Which of 14 crystals of space group P4/mmm has a mean nearest-neighbour distance of 2.14 Å, within 0.03 Å? The mean nearest-neighbour distance is calculated for one candidate at a time with PBE in Quantum ESPRESSO. The candidates and their known mean atomic masses are as follows.

```
candidate	mean atomic mass (u)
AgBiSe2	119
SrFeCO2	37
Ca2VRhO6	33
LiZr2AlO6	31
NbVCN	42
Sr2Fe2O5	41
MnCdO2	50
Mn2CdNi	70
Na2PbPN	60
HgSnTeS	120
YMn2Ge2C	59
In2NiSn	102
Na2CaIN	45
ZrTiC2	41
```

Within crystals of space group P4/mmm, earlier results link a higher mean atomic mass to a larger mean nearest-neighbour distance in most cases. This points the search to the next candidate.

The first candidate is In2NiSn, with a mean nearest-neighbour distance of 2.85 Å. The last value is too high. A lower mean atomic mass points to Ca2VRhO6, at 33 u, which gives 2.05 Å. This is too low, so a crystal with a higher mean atomic mass is next: Sr2Fe2O5, with 41 u. It gives 2.04 Å. The calculation for Sr2Fe2O5 moved away from the target. The mean atomic mass is therefore not the only guide, but the search goes on. Since the value falls short of the target, MnCdO2 follows, with a higher mean atomic mass of 50 u. It yields 2.32 Å. Based on a straight line through the last two values, the target lies at a mean atomic mass of approximately 44 u. The closest candidate not yet calculated is Na2CaIN, at 45 u, and its result is 2.63 Å. The result for Na2CaIN moved away from the target, against the rule of thumb. So the mean atomic mass is not all that counts, and the search continues. Since the value exceeds the target, NbVCN follows, with a lower mean atomic mass of 42 u. It yields 2.14 Å. This crystal is therefore the one sought, and the search ends after six runs.